## Searching among boron-doped crystals that contain nitrogen for a chosen change in volume per atom

Among 9 boron-doped crystals that contain nitrogen, the aim is one with a change in volume per atom of 0.215 %, give or take 0.050 %. The change in volume per atom is calculated with GFN1-xTB in tblite for one candidate after another. Earlier calculations already give the distance to the site's neighbours of each candidate, as the table shows.

| candidate | crystal structure | defect | mean distance to neighbours (Å) |
|---|---|---|---|
| Ti4C3N | R-3m | B-doped, cell of 32 atoms | 2.16 |
| Ti6CN5 | C2/m | B-doped, cell of 24 atoms | 2.14 |
| V2CN | P4/mmm | B-doped, cell of 32 atoms | 2.08 |
| V3CN2 | P-3m1 | B-doped, cell of 24 atoms | 2.09 |
| Ti4CN3 | P4/mmm | B-doped, cell of 32 atoms | 2.14 |
| TiN | I4/mmm | B-doped, −1% biaxial strain in the (001) plane, cell of 32 atoms | 2.12 |
| Ti8CN3 | P-4m2 | B-doped, cell of 24 atoms | 2.17 |
| Ti2CN | P4/mmm | B-doped, cell of 32 atoms | 2.15 |
| Ti2N | I4_1/amd | B-doped, cell of 30 atoms | 2.17 |

Guided by earlier results for boron-doped crystals that contain nitrogen, the search relies on the finding that those with a larger distance to the site's neighbours mostly show a larger change in volume per atom.

To begin, B-doped TiN is calculated. Its change in volume per atom is 0.905 %. Too high, then. Next is B-doped V2CN, whose distance to the site's neighbours of 2.08 Å is smaller, and it yields 0.212 %. This crystal fits, and the search ends here.